Searching crystals of space group C2 that contain oxygen for a target minimum direct gap

Which of 9 crystals of space group C2 that contain oxygen reaches a minimum direct gap of 3.35 eV within 0.10 eV? I address this with PBEsol calculations in SIESTA, one candidate after another.

From earlier calculations, I have the following values of formation energy for the candidates.

```
candidate  formation energy (eV/atom)
LuScSi2O7                     −3.2780
LuYSi2O7                      −3.3038
KInH2O2                       −1.1506
V2CdHgO7                      −1.9318
Ge2SnO6                       −1.4442
SnC2O6                        −1.1050
V2ZnCdO7                      −2.1063
Si2SnO6                       −2.2572
MgV2CdO7                      −2.3765
```

Since earlier results for crystals of space group C2 that contain oxygen mostly pair a higher formation energy with a smaller minimum direct gap, I use the formation energy to pick which candidate to try.

The first candidate is V2ZnCdO7, for which I obtain 2.51 eV.

Since the value is too low, the next candidate should have a lower formation energy. I take MgV2CdO7 (−2.3765 eV/atom), which yields 2.76 eV.

The last two results, joined by a straight line, place the target at a formation energy of roughly −3.0142 eV/atom. I take LuScSi2O7, whose formation energy of −3.2780 eV/atom is closest, and obtain 4.82 eV.

I conclude the search after three runs without finding the wanted crystal. The search rule, together with the computed values, places the required formation energy between −3.2780 eV/atom and −2.3765 eV/atom, and none of the candidates not yet tried lies there. Of all results, the value for MgV2CdO7, 2.76 eV, came closest.